Which of the crystals of space group P4mm has the wanted band gap?

The goal is a band gap of 2.37 eV, within 0.10 eV. The candidates are 13 crystals of space group P4mm. We calculate them one after the other with rSCAN, using Quantum ESPRESSO. Structure relaxation was a separate step. It used another method, r2SCAN. The table below lists the known mean atomic mass of each candidate.

| candidate | mean atomic mass (u) |
|---|---|
| LiNbO3 | 30 |
| BaTiO3 | 47 |
| RbNbO3 | 45 |
| NbAlNiRu | 70 |
| CaTiO3 | 27 |
| MgTiO3 | 24 |
| Ba2HfTiO6 | 60 |
| Ta2NbRu4W | 130 |
| KNbO3 | 36 |
| NaNbO3 | 33 |
| TaAlNiRu | 92 |
| TiAlNiRu | 59 |
| CsNbO3 | 55 |

Among crystals of space group P4mm, the band gap is mostly smaller where the mean atomic mass is higher. This is known from earlier results. We choose candidates with it in mind.

Candidate 1 is CsNbO3. We get a band gap of 2.05 eV. The value is below the target. So the next crystal should have a lower mean atomic mass. BaTiO3 has 47 u, and it gives 2.33 eV. The search ends here, after two runs. This is the crystal we looked for.